For NaTaO3 (Pnma), the strain along [001] under uniaxial stress is varied until the calculated density equals 6.945 g/cm³ within 0.009 g/cm³. All runs use PET-OMat-S in UPET. Calculations are available only at the settings -2, -1, 0, +1 and +2 %.

A first calculation at +2 % gives a value of 6.801 g/cm³. The value so far is too low. Since stretching a crystal usually lowers its density, the next run used +1 %, which gave 6.847 g/cm³. From the last two runs, a linear estimate puts the target at roughly -1.1 %. At -1 %, the nearest setting available, the result is 6.940 g/cm³. The result falls within the tolerance, which ends the search after three runs.